Target: a minimum direct gap of 3.980 eV for SnSiO4 (Cmmm), within 0.030 eV, to be reached by adjusting the biaxial strain in the (010) plane. Runs use G0W0@PBE in VASP. Structures were relaxed beforehand with PBEsol. Runs are possible only at 0, +0.5, +1 and +1.5 %.

The first run, at 0 %, gives 4.139 eV.

The first run used an extreme setting and gave a value that is too high, so only settings on one side remain. Next is +1 %, which gives 3.800 eV.

A straight line through the last two runs reaches the target at about +0.47 %. The nearest available setting is +0.5 %, which gives 3.963 eV.

Close enough to 3.980 eV, and the search stops here.

Table of these runs, chronological:

| strain (%) | minimum direct gap (eV) |
|---|---|
| 0 | 4.139 |
| 1 | 3.800 |
| 0.5 | 3.963 |